### Films with (001) faces screened for electron affinity

We calculate the electron affinity of 12 films with (001) faces one after the other with PBEsol in Quantum ESPRESSO 7.5, until a value lies within 0.1 eV of 3.4 eV. Values of mean nearest-neighbour distance from earlier calculations are available for all candidates and are shown in the following table.

```
candidate	crystal structure	film	mean nearest-neighbour distance (Å)
La2O3(001)	P-3m1	6.0 Å	2.4082
LiGaO2(001)	I4_1/amd	8.5 Å	1.9738
MgO(001)	rock salt	8.4 Å	2.0994
MoPbO4(001)	I4_1/a	6.0 Å	1.8891
Al2O3(001)	C2/m	16.4 Å	1.7754
SrHfO3(001)	Pnma	11.5 Å	2.0969
La2CdSnO6(001)	P2_1/c	6.0 Å	2.1071
CsI(001)	rock salt	11.5 Å	3.7888
Al2Ge2O7(001)	C2/c	9.1 Å	1.7488
BaSiN2(001)	Cmce	11.3 Å	1.9595
YNbO4(001)	P2/c	13.1 Å	1.9445
Si5S2O8(001)	–	9 Å, S at the surface	1.6622
```

Within films with (001) faces, earlier results link a larger mean nearest-neighbour distance to a smaller electron affinity in most cases. Candidates are chosen with this in mind. First, YNbO4(001) is calculated. Its electron affinity is 3.9 eV. To bring the value down, La2CdSnO6(001) is chosen for its larger mean nearest-neighbour distance of 2.1071 Å. It yields 3.4 eV. This is the crystal the search was looking for.